The question is which of 10 crystals that contain antimony has a Fermi velocity of 12.7 ×10⁵ m/s, within 0.3 ×10⁵ m/s. I calculate the Fermi velocity with WC in GPAW 26.7.0, one candidate at a time. Before these calculations, r2SCAN serves to relax the crystal structures. Each candidate's mean atomic mass, already known beforehand, is in the table below.

```
candidate              mean atomic mass (u)
AlGaSbN (Pmm2)                         58.1
PbSb (P6/mmm)                         164.5
In2SbN (P-4m2)                         91.4
GaSb (P6/mmm)                          95.7
Al2SbP (P4/mmm)                        51.7
CuSbTe2 (R-3m)                        110.1
MnRhSb (half-Heusler)                  93.2
Al2SbAs (P4/mmm)                       62.7
SiSb (P6/mmm)                          74.9
SnSb (P6/mmm)                         120.2
```

I let earlier results for crystals that contain antimony guide the choice. In those, the Fermi velocity is mostly higher where the mean atomic mass is higher.

First comes In2SbN. Its Fermi velocity is 4.8 ×10⁵ m/s. The value is too low. Next is PbSb, with a higher mean atomic mass of 164.5 u, and it gives 12.7 ×10⁵ m/s. This meets the target 12.7 ×10⁵ m/s within the tolerance, and the search ends with this crystal.